Among 10 films that contain calcium, which reaches an ionisation energy of 2.63 eV to within 0.20 eV? VASP calculations with r2SCAN, one candidate at a time, will tell. The band gap of each candidate is known from earlier calculations:

| candidate | crystal structure | film | band gap (eV) |
|---|---|---|---|
| CaAgAs(11-20) | P6_3/mmc | 4.4 Å | 0.7 |
| CaSO4(100) | Cmcm | 3.5 Å | 5.9 |
| CaCd2P2(11-20) | P-3m1 | 4.3 Å | 1.4 |
| CaLi2SiO4(100) | I-42m | 5.0 Å | 4.0 |
| Ca2PI(11-20) | R-3m | 8.6 Å | 1.9 |
| Ca2AuN(110) | Cmcm | 6.8 Å | 0.3 |
| CaC2(110) | I4/mmm | 16.2 Å | 1.8 |
| Sr2Ca2BiSbO(100) | I4mm | 4.8 Å | 0.8 |
| BaSrCa2Sb2O(100) | I4mm | 9.6 Å | 0.6 |
| CaCuSb(11-20) | P6_3/mmc | 6.6 Å | 0.7 |

Earlier results for films that contain calcium show that those with a larger band gap mostly have a higher ionisation energy. This guides the choice of candidates.

We start with CaCuSb(11-20) and obtain 4.29 eV.

Too high, so next comes a crystal with a smaller band gap: Ca2AuN(110), at 0.3 eV. It gives 2.53 eV.

This is the crystal that was looked for. Total: two runs.